One at a time, 14 aluminium-doped crystals that contain germanium are calculated with PBEsol in VASP 6.6.1 until one shows a substitution energy of -0.5 eV, within 0.1 eV.

Values of the change in volume per atom for all candidates are available from earlier calculations and appear below.

```
candidate   crystal structure                      defect  change in volume (%)
Pd6SiGe2                  P-6  Al-doped, cell of 27 atoms                -0.192
Si13Ge3                    Cm  Al-doped, cell of 32 atoms                 0.706
Ti4Si3Ge                 Fmmm  Al-doped, cell of 32 atoms                -0.242
W3Si5Ge                    Cm  Al-doped, cell of 27 atoms                 0.531
Ru4SiGe3                   R3  Al-doped, cell of 32 atoms                 0.265
Ge7Sn                    P3m1  Al-doped, cell of 32 atoms                -1.680
ZnCu2GeSe4                I-4  Al-doped, cell of 32 atoms                 0.973
GeFe2O4                spinel  Al-doped, cell of 28 atoms                -0.798
Si3Ge3N8                   R3  Al-doped, cell of 28 atoms                 1.478
PdGe                     Pnma  Al-doped, cell of 32 atoms                -0.286
PdPtGe                  P-62m  Al-doped, cell of 27 atoms                -0.210
SiGe2SnO8                C2/m  Al-doped, cell of 48 atoms                -1.718
Pt2SiGe                Pmn2_1  Al-doped, cell of 32 atoms                -0.426
Si2GeSnC2                P3m1  Al-doped, cell of 24 atoms                 0.992
```

Among aluminium-doped crystals that contain germanium, a larger change in volume per atom has mostly gone with a higher substitution energy in earlier results, and this guides the search. To begin with, Al-doped Si13Ge3 is calculated and yields 0.8 eV. Next, because the value is too high, comes Al-doped PdGe, whose change in volume per atom of -0.286 % is smaller. Its result is -0.7 eV. Taking a straight line through the last two results, a change in volume per atom of about -0.154 % should meet the target. This makes Al-doped Pd6SiGe2, at -0.192 %, the next choice, and it gives -0.5 eV. Since this is within the tolerance of the target value, this crystal is the one that was looked for, found after three runs.